# Screening films that contain scandium by density of states near the Fermi level

We search among 17 films that contain scandium for one with a density of states near the Fermi level of 0.95 states/eV per atom within 0.04 states/eV per atom, computing one candidate after the other with PBEsol in VASP. The table below lists the mean nearest-neighbour distance for each candidate, taken from earlier calculations.

| candidate | crystal structure | film | mean nearest-neighbour distance (Å) |
|---|---|---|---|
| Sc2HfNbGa4(110) | – | 8 Å, Hf at the surface | 2.84 |
| LiSc2Pt(110) | Heusler | 9.2 Å | 2.73 |
| ScAgGe(10-10) | P-62m | 15.7 Å | 2.67 |
| Sc9Al2In(111) | – | 8 Å, Al at the surface | 3.07 |
| ScTaAlGa(110) | – | 7 Å, Al at the surface | 2.72 |
| ScAg(110) | CsCl type | 9.6 Å | 2.83 |
| ScCu2IN2(11-20) | P-6m2 | 6.5 Å | 2.06 |
| Sc2Zr3(0001) | – | 13 Å, Sc at the surface | 3.09 |
| MgSc6Al3Cd2(110) | – | 7 Å, Cd at the surface | 2.95 |
| Sc3In(111) | – | 8 Å, In at the surface | 3.12 |
| ScPb2Se3(001) | – | 8 Å, Pb at the surface | 2.78 |
| ScTi2N3(010) | Immm | 4.3 Å | 2.06 |
| ScHfSi(10-10) | P6_3/mmc | 16.1 Å | 2.75 |
| YScS2(001) | – | 11 Å, Sc at the surface | 2.61 |
| ScHf5(10-10) | P-62m | 9.5 Å | 3.01 |
| ScSe(001) | – | 8 Å, Sc at the surface | 2.61 |
| MgScAg2(110) | – | 10 Å, Mg at the surface | 2.85 |

For films that contain scandium, earlier results link a larger mean nearest-neighbour distance mostly to a higher density of states near the Fermi level. We pick candidates with this in mind.

1. First we compute Sc3In(111) and find a density of states near the Fermi level of 1.64 states/eV per atom.
2. The result exceeds the target. Next comes YScS2(001), whose mean nearest-neighbour distance is smaller at 2.61 Å, and it yields 0.67 states/eV per atom.
3. A linear estimate from the last two results suggests a mean nearest-neighbour distance of roughly 2.76 Å. The closest remaining candidate is ScHfSi(10-10) (2.75 Å), which yields 1.01 states/eV per atom.
4. A straight line through the last two results places the target at a mean nearest-neighbour distance of about 2.73 Å. Among the remaining candidates, LiSc2Pt(110) comes nearest, with 2.73 Å, and gives 1.02 states/eV per atom.
5. With LiSc2Pt(110), the value moves the wrong way, which shows that the mean nearest-neighbour distance is not the only factor. We keep searching. We need a smaller mean nearest-neighbour distance and take ScAgGe(10-10), with 2.67 Å. It returns 0.41 states/eV per atom.
6. That is too low, so we take a crystal with a larger mean nearest-neighbour distance: ScTaAlGa(110), with 2.72 Å. It gives 0.94 states/eV per atom.

With 0.94 states/eV per atom, ScTaAlGa(110) answers the question after six runs.